## Which of the crystals that contain tellurium has the wanted minimum direct gap

The goal is to find, among 12 crystals that contain tellurium, a crystal whose minimum direct gap is 0.143 eV to within 0.030 eV. The minimum direct gap was computed with PBE+D3(BJ) in the unnamed plane-wave code, candidate by candidate.

The table below lists the formation energy of each candidate, as known from earlier calculations.

```
candidate	structure	formation energy (eV/atom)
In4TeSeS2	Cm	-0.468
Ga3In3TeSe5	Cm	-0.466
ScAlTe3	P3m1	-0.568
Ga3In3Te4Se2	Cm	-0.338
In8TeSe6S	R3m	-0.459
GaInTeSe	Cm	-0.360
LaBiTe2O	P4/nmm	-1.564
Bi3SbTe3Se3	R3m	-0.288
BiSb3Te5Se	R3m	-0.167
In8Te2Se3S3	P3m1	-0.448
Mo2TeS3	P3m1	-0.781
MoTeS	P6_3mc	-0.599
```

Among crystals that contain tellurium, the earlier data show formation energy and minimum direct gap mostly moving in opposite directions: a higher formation energy usually means a smaller minimum direct gap. The choice of candidates follows that.

The first calculation is for Ga3In3Te4Se2. It gives 0.402 eV.

That's above the target. Next is BiSb3Te5Se, whose formation energy is higher at -0.167 eV/atom, and it gives 0.157 eV.

This crystal fits 0.143 eV, which means the search is over after two runs.